Calculations with r2SCAN in the unnamed plane-wave code are used to determine the biaxial strain in the (0001) plane at which the phonon-limited resistivity at 300 K of Ta2C (CdI2 type) comes to 12.8 μΩ cm, within a tolerance of 0.1 μΩ cm. The settings available for the runs are limited to -3.6, -2.4, -1.2 and 0 %.

A first calculation at 0 % returns 14.0 μΩ cm. The first run already used a setting at one end of the available range, and its value came out too high. Only settings on one side of it are therefore left to try, so the search moves on to -1.2 %, which gives 13.9 μΩ cm. Since the value moved toward the target but fell short, we go on to -2.4 % and obtain 13.7 μΩ cm. The direction was correct but the step not large enough, so we continue to -3.6 %, which gives 12.8 μΩ cm. Since this is within the tolerance, no further runs are needed, and the search ends after four runs.